The density of 12 crystals of space group I4/mmm is calculated one by one with PBEsol (SIESTA) until one reaches 6.812 g/cm³ within 0.200 g/cm³.

Mean atomic mass is available for every candidate:

| candidate | mean atomic mass (u) |
|---|---|
| Ba2HfO4 | 74 |
| LaCo2Si2 | 63 |
| ScCo2Si2 | 44 |
| Ca2FeCl2O2 | 34 |
| YCo2Si2 | 53 |
| BaSi4 | 50 |
| K5Ca2P3 | 37 |
| YAg2P2 | 73 |
| La2PdO4 | 64 |
| Ti4CdP4S | 46 |
| Co2NiRuSi8 | 42 |
| NiW2 | 142 |

Guide for the search: in earlier results for crystals of space group I4/mmm, density mostly rises with mean atomic mass, a higher mean atomic mass going with a higher density.

NiW2 first. Result 16.661 g/cm³.

Too high, so the search moves to a lower mean atomic mass. La2PdO4, with 64 u, gives 7.290 g/cm³.

From the last two results, linearly, target at mean atomic mass ≈ 60 u. LaCo2Si2 comes closest with 63 u and gives 6.660 g/cm³.

Accepted as the crystal looked for. Total: three runs.